## Data on NbP (I4_1md): volume per atom versus strain along [110] under uniaxial stress

Calculations with PBEsol in VASP 6.6.1 were used to determine at which strain along [110] under uniaxial stress the volume per atom of NbP (I4_1md) comes to 15.531 Å³, within 0.010 Å³. Runs are available at -1.6, -0.8, 0, +0.8 and +1.6 % and at no other settings, which means the setting in question can only be one of these.

The initial run is made at +0.8 % and gives 15.606 Å³.

It is known that stretching a crystal usually gives it more volume. With the current value too high, this pointed the search toward 0 %, and the run there gave 15.535 Å³.

Since the value is within the tolerance, the search ends at this run, having used two runs in total.